## The change in volume per atom across phosphorus-doped crystals that contain nitrogen: finding a match to a target

Which of 10 phosphorus-doped crystals that contain nitrogen has a change in volume per atom of 1.94 %, to within 0.09 %? We calculate the change in volume per atom with r2SCAN+rVV10 in the unnamed plane-wave code, one candidate at a time. We already have the distance to the site's neighbours for each candidate from previous calculations:

<table>
<tr><th>candidate</th><th>crystal structure</th><th>defect</th><th>mean distance to neighbours (Å)</th></tr>
<tr><td>KCSN</td><td>Pbcm</td><td>P-doped, cell of 32 atoms</td><td>1.5873</td></tr>
<tr><td>Mg3N2</td><td>P6_3/mmc</td><td>P-doped, cell of 70 atoms</td><td>2.4679</td></tr>
<tr><td>CdSiN2</td><td>Pna2_1</td><td>P-doped, cell of 32 atoms</td><td>2.1570</td></tr>
<tr><td>Y4HfN5</td><td>I4/m</td><td>P-doped, cell of 30 atoms</td><td>2.5635</td></tr>
<tr><td>W2N3</td><td>P6_3/mmc</td><td>P-doped, cell of 40 atoms</td><td>2.4597</td></tr>
<tr><td>NbMo3C2N2</td><td>P3m1</td><td>P-doped, cell of 32 atoms</td><td>2.3316</td></tr>
<tr><td>GaN</td><td>zinc blende</td><td>P-doped, cell of 54 atoms</td><td>2.1846</td></tr>
<tr><td>ZnGaNO</td><td>Pca2_1</td><td>P-doped, cell of 32 atoms</td><td>2.2284</td></tr>
<tr><td>ZrHf2Ta3N6</td><td>P3m1</td><td>P-doped, cell of 48 atoms</td><td>2.3668</td></tr>
<tr><td>Ti2AlN</td><td>P6_3/mmc</td><td>P-doped, cell of 32 atoms</td><td>2.2487</td></tr>
</table>

Earlier results for phosphorus-doped crystals that contain nitrogen show that those with a larger distance to the site's neighbours mostly have a smaller change in volume per atom. This guides the choice of the next candidate.

The search begins with P-doped ZrHf2Ta3N6, which gives 2.17 %.

That is too high, so next we take a crystal with a larger distance to the site's neighbours: P-doped Mg3N2, whose distance to the site's neighbours is 2.4679 Å. It gives 1.98 %.

The search is therefore over: this crystal meets the requirement.